We have 10 crystals that contain phosphorus and want one with a Young's modulus of 65.72 GPa, within 7.00 GPa. The Young's modulus is calculated for one candidate at a time, with SevenNet-l3i5 using SevenNet. For each candidate, the formation energy is known from earlier calculations:

```
candidate          formation energy (eV/atom)
InTlP2 (R3m)                             0.00
Cd2Ge2Bi2AsP (P1)                        0.05
Nb2AsP (Imm2)                           −0.85
Ni2SbPS2 (P2_1)                         −0.33
TaNbP2 (Imm2)                           −0.97
Zn3Si2GeP6 (P31m)                       −0.19
Sc2AsPO8 (I-4m2)                        −2.56
Al3Ga2Sb2P3 (R3m)                       −0.33
NbReP (Pnma)                            −0.61
Al3Ga3AsP5 (Cm)                         −0.52
```

Among crystals that contain phosphorus, earlier results show a general pattern: where the formation energy is higher, the Young's modulus is mostly lower. This helps guide the search.

For the first candidate, TaNbP2, the Young's modulus is 254.25 GPa. This is too high, so a crystal with a higher formation energy comes next: InTlP2, with 0.00 eV/atom. It gives 71.35 GPa. This crystal therefore meets the target, and the search stops after two runs.